Among 8 crystals of space group P3m1, a crystal with a mean nearest-neighbour distance of 2.4379 Å, within 0.0200 Å, is sought. The candidates are calculated individually with AM05 in VASP.

The table below gives the known mean atomic mass for every candidate.

| candidate | mean atomic mass (u) |
|---|---|
| In2AsP | 84 |
| Zn3CdO4 | 47 |
| NbVCO | 43 |
| CoPd3Te2SeS | 93 |
| Al2PN | 25 |
| Cd4TeSeS2 | 90 |
| In2PN | 69 |
| Ga2PN | 46 |

Earlier results for crystals of space group P3m1 show that those with a higher mean atomic mass mostly also have a larger mean nearest-neighbour distance. This relation guides the choice of the next candidate.

The first candidate is Al2PN, with a mean nearest-neighbour distance of 2.0247 Å. The last value being too low, In2PN follows, with a higher mean atomic mass of 69 u. It returns 2.2679 Å. Being too low, the last result points to a higher mean atomic mass. In2AsP, with 84 u, is calculated next and gives 2.5766 Å. For the target of 2.4379 Å, the mean atomic mass should lie between 69 u and 84 u, according to the results obtained and the rule applied throughout the search. No untried candidate falls within that window, and the search therefore ends here without a result. The closest value, 2.5766 Å, was found for In2AsP.